# Searching among crystals that contain aluminium for a chosen Debye temperature

Among 12 crystals that contain aluminium, we look for one with a Debye temperature of 561 K, within 9 K. The Debye temperature is calculated for one candidate at a time with MACE-MPA-0 in MACE 0.3.16.

Previous calculations have established the volume per atom of every candidate. These values are collected in the following table.

| candidate | structure | volume per atom (Å³) |
|---|---|---|
| TaAlRu2 | Heusler | 14.8 |
| AlW4C3 | P6_3/mmc | 11.7 |
| LaMg2Al3 | P6/mmm | 21.6 |
| MgAl4HgO8 | F-43m | 10.6 |
| ScAl2 | cubic Laves | 18.3 |
| ScAl2BiO6 | P4/mmm | 10.4 |
| Al5CoNi4 | Cmmm | 11.9 |
| AlFePdRh | Pmmm | 14.0 |
| La2ScAlO6 | P4/mmm | 12.3 |
| Sc2AlIn2N5 | C2/m | 11.6 |
| NbAlWC | P6_3mc | 13.8 |
| LiAlSn2O6 | R3 | 10.9 |

For crystals that contain aluminium, earlier results suggest a useful rule: where the volume per atom is larger, the Debye temperature is mostly lower. This helps decide which candidate to try.

Starting with Al5CoNi4, we find a Debye temperature of 521 K.

Since the value falls short, the search moves to MgAl4HgO8, whose volume per atom of 10.6 Å³ is smaller. It gives 562 K.

The target of 561 K has now been reached closely enough, and this crystal ends the search after two runs.